The question considered here is which biaxial strain in the (0001) plane brings the volume per atom of CoNi2Si6 (P-3m1) to 13.557 Å³, to within 0.030 Å³. It is answered by calculations in SIESTA with revPBE. Runs were possible at -1.5, -0.75, 0, +0.75 and +1.5 % only, and the discussion below is confined to these settings.

As a starting point, the calculation at -0.75 % gives 13.261 Å³. At +0.75 %, the calculation gives 13.556 Å³. This setting was selected because the preceding value was too low and because stretching a crystal usually gives it more volume. As this value is within the tolerance of the target, the search is concluded, having required two runs in total.